Among 10 crystals that contain tantalum, the aim is one with a formation energy of −1.40 eV/atom, within 0.08 eV/atom. Candidates are calculated one after another with r2SCAN in GPAW.

Previous calculations provide the mean nearest-neighbour distance for all candidates, as follows:

| candidate | mean nearest-neighbour distance (Å) |
|---|---|
| TaNbW5Mo (R3m) | 2.739 |
| TiTa2C3 (P-3m1) | 2.208 |
| TiTaNb2N4 (P3m1) | 2.200 |
| TiTaNbN3 (Imm2) | 2.137 |
| Ta4CN3 (Pm-3m) | 2.208 |
| TaRuO4 (Pmmm) | 1.975 |
| TaNbP2 (R-3m) | 2.525 |
| Ca2TaBiO6 (Fm-3m) | 2.200 |
| Ti2TaPd3Si2Ge (Pm) | 2.515 |
| TaNbSi2 (R-3m) | 2.568 |

The choice of candidates rests on earlier results for crystals that contain tantalum: those with a larger mean nearest-neighbour distance mostly have a higher formation energy.

First candidate: TaNbSi2, giving −0.15 eV/atom.

Since the value is too high, the next choice is TiTaNb2N4, whose mean nearest-neighbour distance is smaller at 2.200 Å. The result is −1.40 eV/atom.

This is the crystal I was looking for, so the search ends here.